The candidates are 9 crystals of space group Cm that contain oxygen. The goal is a density of 5.463 g/cm³, within 0.100 g/cm³. We calculate the density of one candidate after another, with PBE in the unnamed plane-wave code.

The mean atomic mass of each candidate is already known:

| candidate | mean atomic mass (u) |
|---|---|
| Na4SiGeS4O2 | 29 |
| Y2TaPO8 | 43 |
| Mg4ZnCd2O7 | 36 |
| W2TeO9 | 53 |
| Y2TaNO8 | 42 |
| ZnCdSn2O4 | 60 |
| TiVO4 | 27 |
| Y2TaAsO8 | 47 |
| Y2TaSbO8 | 51 |

Earlier results for crystals of space group Cm that contain oxygen show that a higher mean atomic mass mostly goes with a higher density. We use this to choose. The first candidate is TiVO4. Its density comes out as 3.805 g/cm³. The value is too low. A higher mean atomic mass should help, so we try Y2TaNO8 (42 u). It gives 5.424 g/cm³. This crystal fits. The search stops here.